Runs with PET-OMat-S in UPET 0.3.1 are to find the biaxial strain in the (001) plane at which the strain normal to the plane of ZrHf4C5 (I4/mmm) is 0.36 %, within 0.07 %. The settings are limited to -1.5, -0.75, +0.75 and +1.5 %.

First run at +1.5 %: -0.67 %. So far the value is too low. It is known that a crystal that is stretched in a plane usually gets thinner across it, so the next run uses -0.75 % and gives 0.33 %. This is within tolerance, and the search ends after two runs.